Target: a uniaxial stress of 3.371 GPa for NbMo3 (Cmmm), within 0.500 GPa. The setting varied is strain along [010] under uniaxial stress, and each run uses optB88-vdW in VASP. Runs can be performed only at -2, -1, +1 and +2 %.

The first run, at -1 %, gives -2.690 GPa. Because more stretching needs more tensile stress, a value that is too low points towards +2 %. That setting yields 4.700 GPa. Drawing a straight line through the last two results gives about +1.5 %, so the next run is at +1 %, the nearest setting. It gives 2.439 GPa. Neither +1 % nor +2 %, adjacent among the available settings, lands within the tolerance of the target value, though 3.371 GPa lies between their results. Closest: +1 %, giving 2.439 GPa. Interpolating linearly gives roughly +1.4 %.